Pressure needed for a target volume per atom in FePdAs2Se2 (P2_1)

Search over pressure for FePdAs2Se2 (P2_1). Goal: volume per atom = 16.73 Å³ within 0.05 Å³. Runs: LDA, SIESTA. Runs are available only at 0, 2.5, 5, 7.5 and 10 GPa.

At 5 GPa: 16.18 Å³. The result is too low, and pressure lowers the volume per atom. That points to 2.5 GPa, which was run next and gives 16.45 Å³. From a linear fit to the last two runs, target near -0.1 GPa. Closest setting 0 GPa gives 16.74 Å³. The result is close enough to 16.73 Å³. Search ends.